### Screening crystals of two elements by longitudinal speed of sound

The task is to find which of 13 crystals of two elements has a longitudinal speed of sound of 7.5 km/s, within 0.4 km/s. The longitudinal speed of sound is calculated for one candidate at a time, with LDA in VASP. For each candidate, the mean nearest-neighbour distance is known from previous calculations. The table collects these values.

\begin{tabular}{lrr}
\hline
candidate & structure & mean nearest-neighbour distance (Å) \\
\hline
MnMo & CsCl type & 2.5421 \\
ZnO & zinc blende & 1.9505 \\
PtSn2 & fluorite & 2.7802 \\
CaLa & P4/mmm & 3.5568 \\
WN & WC type & 2.1754 \\
YNi2 & cubic Laves & 2.6134 \\
SnC & zinc blende & 2.1654 \\
Be2C & antifluorite & 1.8529 \\
BN & zinc blende & 1.5527 \\
ZrO2 & fluorite & 2.1792 \\
IrRu & P4/mmm & 2.6713 \\
InAg3 & Cu3Au type & 2.8923 \\
RuO2 & Pa-3 & 1.9592 \\
\hline
\end{tabular}

Earlier results cover crystals of two elements. In them, a lower longitudinal speed of sound usually accompanies a larger mean nearest-neighbour distance. That trend guides which candidate comes next.

The search starts with Be2C. The result is 14.6 km/s. This lies above the target. The search moves to a larger mean nearest-neighbour distance. The candidate is PtSn2 (2.7802 Å), and it gives 3.7 km/s. Drawn straight through the last two results, the line meets the target near 2.4569 Å in mean nearest-neighbour distance. MnMo comes nearest of the rest, at 2.5421 Å. The value is 6.3 km/s. This lies below the target. The search moves to a smaller mean nearest-neighbour distance. The candidate is ZrO2 (2.1792 Å), and it gives 8.1 km/s. After four runs, the search stops. The wanted crystal should have a mean nearest-neighbour distance from 2.1792 Å to 2.5421 Å. That follows from the results and the rule used so far. No candidate left to try lies in this interval. The closest result is that of ZrO2, with 8.1 km/s.